This section finds the thickness of a film with (0001) faces that gives AlGaO3 (R-3) a band gap of 3.47 eV, within 0.02 eV. All runs used PBE as implemented in VASP 6.6.1. Only 4.5, 8.9, 13.4 and 17.9 Å are available as settings for the runs.

At 13.4 Å, the result is 3.50 eV.

Too high. The next run, at 4.5 Å, shows which way to go: it gives 2.66 eV.

The results at 4.5 Å and 13.4 Å bracket the target. A run at 8.9 Å, between them, gives 3.46 eV.

The target was 3.47 eV, and this result is within the tolerance. The search ended after three runs.